Tuning the density of CuI (zinc blende) by share of Cu replaced by Ag

At what share of Cu replaced by Ag does CuI (zinc blende) attain a density of 5.949 g/cm³, to within 0.010 g/cm³? Calculations with PBEsol in VASP 6.6.1 are used to answer this. Calculations are available only at the following settings: 0, 25, 50, 75 and 100 %.

At 75 %, the initial calculation yields 5.890 g/cm³. As the result falls short of the target and its dependence on the setting is not yet known, a second point is taken at 100 %, which gives 5.817 g/cm³. The last two results, joined by a straight line, point to about 55 %. Calculation at the nearest available setting, 50 %, returns 5.952 g/cm³. With 5.952 g/cm³ at 50 %, the target of 5.949 g/cm³ is met. The search required three runs.